**Band gap as a selection criterion within crystals that contain phosphorus**

This section describes a search among 15 crystals that contain phosphorus for a band gap of 0.831 eV, within a tolerance of 0.060 eV. Each candidate was calculated in turn with PBE as implemented in SIESTA.

The following table lists the mean nearest-neighbour distance of each candidate, taken from earlier calculations.

```
candidate      structure  mean nearest-neighbour distance (Å)
MgSiP2            Pna2_1                               2.3354
La3AlP             Pm-3m                               3.0238
Al2GaAsP2           Imm2                               2.4116
Al5In2P7             R3m                               2.4137
AlGa3P4            I-42m                               2.3941
Al2Ga6Sb2AsP5         Pm                               2.4452
PSe2F               Amm2                               2.0146
In4SbAs2P             Cm                               2.6709
Al6GaP7            I-4m2                               2.3920
CsMn2P2           I4/mmm                               2.5575
Al2GaAs2P           Imm2                               2.4303
InBP2               R-3m                               2.3939
AlInAsP               Pm                               2.4787
Cd3Cu3P4           P-42m                               2.4664
Al2Ga5As5P2          R3m                               2.4583
```

Earlier results for crystals that contain phosphorus show that those with a larger mean nearest-neighbour distance mostly have a smaller band gap. We use this to guide the choice of candidates. A first calculation for Al2GaAsP2 gives 1.516 eV. Too high a value calls for a larger mean nearest-neighbour distance. The next candidate is CsMn2P2, at 2.5575 Å, and it gives 0.000 eV. The linear estimate based on the last two results is a mean nearest-neighbour distance of about 2.4775 Å. We therefore calculated AlInAsP, whose mean nearest-neighbour distance of 2.4787 Å is the closest among those left, and obtained 0.796 eV. This crystal satisfies the target of 0.831 eV, which ends the search.